The task here is to find the biaxial strain in the (100) plane at which the volume per atom of Sr2HfRuO6 (C2/m) comes to 13.52 Å³, within 0.04 Å³. We answer it by calculation with PBE in Quantum ESPRESSO 7.5. For this question the available settings are -2, -1, 0, +1 and +2 %, and the answer must be drawn from among them.

At 0 %, the starting point, the result is 13.15 Å³. It helps here to recall that stretching a crystal usually gives it more volume. The value obtained so far is too low, so the next run uses +2 %, on the side this indicates, and yields 13.54 Å³. The result meets the target of 13.52 Å³ within the tolerance, which ends the search after two runs.